**The mean nearest-neighbour distance of crystals that contain aluminium: a search for a given value**

Of 10 crystals that contain aluminium, the aim was to identify one with a mean nearest-neighbour distance of 2.62 Å, to within 0.03 Å. The mean nearest-neighbour distance was obtained with PBEsol in VASP, candidate by candidate. The table below gives the mean atomic mass of every candidate, which was known beforehand.

| candidate | structure | mean atomic mass (u) |
|---|---|---|
| Ta2AlB6 | R-3m | 50.4 |
| Al3Sb2As | Cc | 66.6 |
| Al2H2C | I-4m2 | 13.6 |
| Al3InHg2Se8 | C2 | 87.8 |
| LaLu5Al2O12 | Cm | 63.0 |
| Al3InAg4Se8 | C2 | 78.7 |
| Al2GaIn3Sb6 | Cm | 99.9 |
| Al2AgAuS4 | P222_1 | 60.9 |
| Al2O3 | R-3 | 20.4 |
| NaLaTaAlO6 | F-43m | 46.6 |

Earlier results for crystals that contain aluminium showed that those with a higher mean atomic mass mostly had a larger mean nearest-neighbour distance, and this guided the choice of candidates.

First, Al2AgAuS4 was calculated, with a result of 2.32 Å.

To bring the value up, the search moved to a higher mean atomic mass: Al3InHg2Se8, with 87.8 u, gave 2.46 Å.

The result was too low. A candidate with a higher mean atomic mass was therefore chosen, Al2GaIn3Sb6 at 99.9 u, and it gave 2.70 Å.

The search ended without a match. Based on the results and the rule that guided the search, the wanted crystal should have had a mean atomic mass between 87.8 u and 99.9 u, but none of the untried candidates fell in that range. The closest result was that of Al2GaIn3Sb6, at 2.70 Å.